This search addresses the biaxial strain in the (0001) plane at which PtSe2 (CdI2 type) attains a mean nearest-neighbour distance of 2.5238 Å (tolerance 0.0020 Å), using VASP 6.6.1 at the vdW-DF-cx level. Only the settings -3, -2, -1 and 0 % were accessible to the calculations.

An initial run at 0 % yields 2.5282 Å. Because stretching a crystal usually moves its atoms apart and the current value was too high, −2 % was chosen for the next run, giving 2.5132 Å.

A straight line through the last two runs reaches the target at about −0.6 %. The nearest available setting, −1 %, gives 2.5204 Å. No setting meets the tolerance. The neighbouring settings −1 % and 0 % give results either side of the target of 2.5238 Å, but neither lies close enough. The nearer is −1 %, with 2.5204 Å, and a straight line between the two results reaches 2.5238 Å at about −0.6 %.